This entry seeks, among 13 crystals of space group I4_1/amd, one with a density of 5.67 g/cm³, within 0.20 g/cm³. The density is calculated for one candidate at a time with MACE-MPA-0 in MACE.

Each candidate's mean atomic mass, known beforehand, is given in the following table.

\begin{tabular}{lr}
\hline
candidate & mean atomic mass (u) \\
\hline
TaBiO4 & 75.65 \\
SrO2 & 39.87 \\
SnSiO4 & 35.13 \\
Sc2C & 33.97 \\
V2H & 34.30 \\
TaGaO4 & 52.44 \\
NbMo & 94.43 \\
TiV & 49.40 \\
MgCuO2 & 29.96 \\
LuTaO4 & 69.99 \\
Al2Ir & 82.06 \\
NbWSi4 & 64.85 \\
BiO2 & 80.33 \\
\hline
\end{tabular}

The choice is guided by earlier results for crystals of space group I4_1/amd: those with a higher mean atomic mass mostly have a higher density.

1. The first candidate is SnSiO4, with a density of 5.32 g/cm³.
2. The value is below the target. A candidate with a higher mean atomic mass, SrO2 at 39.87 u, gives 3.31 g/cm³.
3. SrO2 does not follow the rule of thumb: its result lies further from the target. The mean atomic mass is only part of the picture. Since the result falls short of the target, NbWSi4 follows, its mean atomic mass being higher at 64.85 u. The result is 7.75 g/cm³.
4. The last two points, taken on a straight line, suggest a mean atomic mass of about 53.15 u. The best remaining match is TaGaO4, with 52.44 u, and its result is 7.69 g/cm³.
5. Too high a value calls for a lower mean atomic mass. The candidate TiV, with 49.40 u, is calculated next and gives 5.51 g/cm³.

The search ends here, since this crystal meets the target of 5.67 g/cm³.